## Adjusting the biaxial strain in the (0001) plane to reach a wanted in-plane stress in HfMoTe2S2 (P3m1)

Problem: at which biaxial strain in the (0001) plane does the in-plane stress of HfMoTe2S2 (P3m1) reach 1.0 GPa, within 0.2 GPa? We answer this with calculations using rev-vdW-DF2 in VASP. The allowed settings are -1.6, -0.8, +0.8 and +1.6 %, and no others.

Step 1: run at -1.6 %. The value is -2.1 GPa. We have a value that is too low. It is known that more stretching needs more tensile stress. That points the search toward +0.8 %. With +0.8 % we obtain 1.0 GPa. The result agrees with the target 1.0 GPa within the tolerance. We stop after two runs.